## The biaxial strain in the (10-10) plane required for a chosen strain normal to the plane in Ba3Nb2SnO9 (P-3m1)

We wish to determine the biaxial strain in the (10-10) plane for which Ba3Nb2SnO9 (P-3m1) has a strain normal to the plane of 0.72 %, allowing a tolerance of 0.20 %. Each trial is a calculation with PBEsol, carried out in VASP. The admissible settings for a run are -2, -1, +1 and +2 %. No other values can be treated.

We begin at +2 %, which yields -1.54 %.

We know from physics that a crystal that is stretched in a plane usually gets thinner across it. With the present value too low, the appropriate next setting is -1 %, and the calculation there gives 0.84 %. The result therefore meets the target within the tolerance. In total, two runs were needed.